Finding a crystal with a given volume per atom among crystals of three elements

Target: a volume per atom of 11.310 Å³, within 0.200 Å³, from a pool of 16 crystals of three elements. Each run covers one candidate, using rigid-ion Morse in LAMMPS 22 Jul 2025.

For guidance, the known mean atomic mass of every candidate is listed here.

```
candidate  structure  mean atomic mass (u)
MgZrO3            Cm                  32.7
Al2Ge2O7        C2/c                  28.3
Ca4ZnO5         I4/m                  30.6
Sc2ZrO5       Cmc2_1                  32.6
Mg5ZnO6         Cmmm                  23.6
CaMnO2          Pmmn                  31.8
Mg2ZnO3       P2_1/m                  27.0
Mg3MnO4        Pm-3m                  24.0
ZrGeO4        P4/mmm                  38.0
Si3GeO8         P2/m                  23.7
GdScO3         P-3m1                  50.0
Sr3Zr2O7      I4/mmm                  46.4
Mg3Zr2O7      I4/mmm                  30.6
Mg2Zn3O5          Cm                  32.5
TiZnO3        I4/mcm                  32.2
MgZnO2            Pc                  30.4
```

Earlier results for crystals of three elements show that those with a higher mean atomic mass mostly have a larger volume per atom. This guides the choice of candidates.

For MgZnO2, the first candidate, the result is 11.844 Å³.

Above target, so we choose a lower mean atomic mass. Al2Ge2O7 (28.3 u) gives 11.364 Å³.

Here the search ends, since this is the crystal that was looked for.